The goal is a maximum zone-centre phonon frequency without LO shift of 1424 cm⁻¹, to within 20 cm⁻¹, among 11 crystals of space group Cmmm. Candidates are calculated one after another with MACE-MPA-0 in MACE 0.3.16. The mean nearest-neighbour distance of each candidate is known from earlier calculations:

```
candidate   mean nearest-neighbour distance (Å)
Fe2CoNi9                                   2.50
Ti2SnO                                     2.24
Sr3Ti2SnO9                                 2.12
RhIrO4                                     1.98
Al4CoIr                                    2.48
NbW3                                       2.75
LiTa2AgS6                                  2.51
Ba3Ti2SnO9                                 2.17
ZrFeH2                                     1.96
Ca3Ti2SnO9                                 2.07
TiSi                                       2.61
```

Earlier results for crystals of space group Cmmm show that those with a larger mean nearest-neighbour distance mostly have a lower maximum zone-centre phonon frequency without LO shift. This guides the choice of candidates.

We start with Al4CoIr and obtain 384 cm⁻¹.

Below the target. Next is ZrFeH2, whose mean nearest-neighbour distance is smaller at 1.96 Å, with a result of 1414 cm⁻¹.

The crystal fits the target 1424 cm⁻¹. The search is finished.